# Films with (100) faces that contain arsenic screened for a target work function

The question addressed here is which of 12 films with (100) faces that contain arsenic reaches a work function of 4.586 eV, with a tolerance of 0.030 eV. It is answered by calculating the work function with PBEsol in the unnamed code, candidate by candidate.

Previous calculations give the following values of the mean nearest-neighbour distance for the candidates.

| candidate | crystal structure | film | mean nearest-neighbour distance (Å) |
|---|---|---|---|
| Mn4AsP3(100) | – | 10 Å, As at the surface | 2.279 |
| CaFe2As2(100) | I4/mmm | 5.9 Å | 2.411 |
| CuAsS(100) | Pnma | 16.9 Å | 2.244 |
| AuSnAs(100) | C2 | 6.7 Å | 2.532 |
| LaMnAs(100) | – | 8 Å, La at the surface | 2.521 |
| ZrPd7As2(100) | I4/mmm | 6.1 Å | 2.530 |
| Fe2BiAs3(100) | – | 10 Å, Bi at the surface | 2.361 |
| LiMgAs(100) | P4/nmm | 5.9 Å | 2.535 |
| GaNiPdAs(100) | Pmn2_1 | 5.2 Å | 2.359 |
| NiRhAs(100) | P4/nmm | 8.9 Å | 2.348 |
| Al2CuAsSe2(100) | I-4m2 | 7.9 Å | 2.386 |
| Ni4BiAs3(100) | Imm2 | 5.5 Å | 2.335 |

The search is guided by earlier results for films with (100) faces that contain arsenic: in these, a larger mean nearest-neighbour distance is mostly accompanied by a smaller work function.

Calculated first, CaFe2As2(100) gives a work function of 3.856 eV. Too low. The search turns to Mn4AsP3(100), whose mean nearest-neighbour distance of 2.279 Å is smaller, and finds 4.707 eV. That is too high, so the next candidate has a larger mean nearest-neighbour distance: Ni4BiAs3(100), at 2.335 Å. It gives 4.623 eV. From the last two results, a linear estimate suggests a mean nearest-neighbour distance of about 2.360 Å. The nearest candidate still available is GaNiPdAs(100), with a mean nearest-neighbour distance of 2.359 Å. It returns 4.604 eV. With this result inside the tolerance, the crystal sought has been found after four runs.